Which of 8 films that contain gallium has an ionisation energy of 5.42 eV within 0.02 eV? Candidates are calculated one at a time with PBE+D3(BJ) in VASP. The geometries used here come from an earlier relaxation with r2SCAN.

Known band gaps of the candidates, from earlier calculations, are as follows.

| candidate | crystal structure | film | band gap (eV) |
|---|---|---|---|
| Al4GaSb5(11-20) | R3m | 4.3 Å | 1.40 |
| Ga2BAs3(11-20) | P3m1 | 3.9 Å | 1.66 |
| AlGa2InSb4(11-20) | R3m | 11.0 Å | 0.59 |
| GaInAs2(11-20) | R3m | 8.3 Å | 1.03 |
| AlGa2Sb2As(100) | Imm2 | 8.6 Å | 0.51 |
| AlGaIn4As6(010) | Cm | 18.9 Å | 0.52 |
| AlGaInAs3(11-20) | P3m1 | 6.2 Å | 0.45 |
| GaAs(11-20) | wurtzite | 8.1 Å | 1.45 |

For films that contain gallium, earlier results show that those with a larger band gap mostly have a higher ionisation energy. The next candidate is chosen on this basis.

Candidate 1: GaInAs2(11-20). Result: 4.94 eV. To raise the value, a crystal with a larger band gap is taken: Ga2BAs3(11-20), at 1.66 eV. Its result is 5.42 eV. This crystal is the one sought. The search is complete.